We want to find the pressure at which Co4Si3Ge (P2_1) has a volume per atom of 11.12 Å³, give or take 0.02 Å³. To find it, we run PBE in the unnamed code. Runs exist for 0, 2.5, 5, 7.5 and 10 GPa. Those are the only settings we can pick from.

At 10 GPa, the first calculation comes out at 10.77 Å³. The value so far is too low. We know that pressure lowers the volume per atom, so the next setting should lie on the side that corrects this. That points to 7.5 GPa, which gives 10.88 Å³.

If we draw a straight line through the last two runs, it reaches the target at about 2.0 GPa. The nearest setting we can use is 2.5 GPa, and that gives 11.12 Å³. This is close enough to the target of 11.12 Å³, and we can stop.